## Screening crystals that contain carbon for a wanted effective hole mass

Which of these 11 crystals that contain carbon has an effective hole mass of 0.870 mₑ, to within 0.040 mₑ? We work through them one at a time with PBEsol in VASP. The table below lists the band gap of each candidate, taken from earlier calculations.

\begin{tabular}{lrr}
\hline
candidate & structure & band gap (eV) \\
\hline
Si4PbC5 & Cm & 0.79 \\
Ti2CN4 & P-3m1 & 0.90 \\
CO2 & Fddd & 5.37 \\
Al5C3N & P6\_3mc & 0.73 \\
CO2 & P2\_1/c & 6.21 \\
Si9GePb2C12 & P3m1 & 1.76 \\
Pb2CBr2O3 & P4/mbm & 2.70 \\
SiCO4 & P6\_3 & 6.09 \\
YInCO & P6\_3mc & 1.13 \\
Na2Zn2SeC & P4mm & 0.52 \\
Li4SiCS6 & C2 & 1.09 \\
\hline
\end{tabular}

A useful guide for crystals that contain carbon: in earlier results, a larger band gap mostly came with a larger effective hole mass. We choose candidates with this in mind. We begin with Si4PbC5 and obtain 0.613 mₑ. The result is below the target. We move to a larger band gap and pick Pb2CBr2O3 (2.70 eV), which gives 0.843 mₑ. This is close enough to the target of 0.870 mₑ, and the search ends with this crystal after two runs.